One candidate at a time, calculations with r2SCAN in VASP 6.6.1 determine the band gap until one of 11 films that contain titanium gives 2.5 eV within 0.1 eV. Earlier calculations provide the mean nearest-neighbour distance of every candidate. The table shows these values.

| candidate | crystal structure | film | mean nearest-neighbour distance (Å) |
|---|---|---|---|
| TiSiO4(010) | Cmmm | 12.6 Å | 1.80 |
| TiSiC2(11-20) | P3m1 | 9.7 Å | 1.88 |
| TiO2(001) | Pbcn | 7.3 Å | 1.86 |
| TiTaAl3Co(010) | Amm2 | 7.3 Å | 2.54 |
| HfTiO4(100) | I-4m2 | 7.8 Å | 1.90 |
| TiTaSi2(11-20) | R-3m | 7.1 Å | 2.50 |
| TiGeO4(100) | P-42_1m | 6.8 Å | 1.85 |
| HfTiSiGe(010) | P2_1/m | 7.4 Å | 2.54 |
| MgTi2O5(001) | Cmcm | 5.0 Å | 1.82 |
| Ti2CuRu(110) | P4/mmm | 8.6 Å | 2.57 |
| Zr2HfTi3N6(100) | C2/m | 4.7 Å | 2.10 |

In earlier results for films that contain titanium, the band gap is mostly smaller when the mean nearest-neighbour distance is larger. The candidates are chosen with this in mind.

MgTi2O5(001) comes first and gives 3.2 eV. That is too high, so the next candidate has a larger mean nearest-neighbour distance: TiSiC2(11-20), with a mean nearest-neighbour distance of 1.88 Å. It gives 1.1 eV. A straight line through the last two results puts the target at a mean nearest-neighbour distance of about 1.84 Å. Among the remaining candidates, TiGeO4(100) comes nearest (1.85 Å) and gives 2.8 eV. The value is too high, so TiO2(001), with a larger mean nearest-neighbour distance of 1.86 Å, comes next and gives 2.5 eV. This crystal meets the target of 2.5 eV, so no further candidate follows.